**Finding the share of Al replaced by Ga that gives Al2AsP (R3m) a chosen lattice parameter b**

At what share of Al replaced by Ga does the lattice parameter b of Al2AsP (R3m) reach 3.9382 Å, to within 0.0009 Å? We answer this with calculations using PBEsol in the unnamed plane-wave code. We can carry out runs at 0, 16.7, 66.7, 83.3 and 100 % and at no other settings.

At 100 %, the starting point, the result is 3.9216 Å. Starting at an end of the range gave a value that was too low. That leaves a single direction to search in, and the next choice is 83.3 %. It yields 3.9248 Å. By a straight-line estimate from the two latest runs, we need about 13 %. The closest setting is 16.7 %, which gives 3.9362 Å. A straight line through the last two runs reaches the target at about 5 %. The nearest setting available is 0 %, which gives 3.9388 Å. That is close enough to the target of 3.9382 Å, so we stop.

All of these runs are gathered in the table that follows, listed in the order in which they were done.

| share replaced (%) | b (Å) |
|---|---|
| 100 | 3.9216 |
| 83.3 | 3.9248 |
| 16.7 | 3.9362 |
| 0 | 3.9388 |